**A search over the biaxial strain in its plane for a target minimum direct gap of WTeS (single layer)**

The task is to find the biaxial strain in its plane that brings the minimum direct gap of WTeS (single layer) to 1.560 eV, within 0.010 eV. Each run is a calculation with PBE in GPAW. Calculations are available only at the following settings: -1, -0.5, 0, +0.5 and +1 %.

The search starts at +0.5 %, which gives 1.495 eV. The value is too low, but one run gives no direction. A further run at -0.5 % is needed. It yields 1.618 eV. A linear estimate from the last two results points to about -0.03 %. We take the closest setting, 0 %, and obtain 1.555 eV. The result is close enough to 1.560 eV. The search is complete after three runs.

For reference, the runs are listed below in the order in which they were made.

| strain (%) | minimum direct gap (eV) |
|---|---|
| 0.5 | 1.495 |
| -0.5 | 1.618 |
| 0 | 1.555 |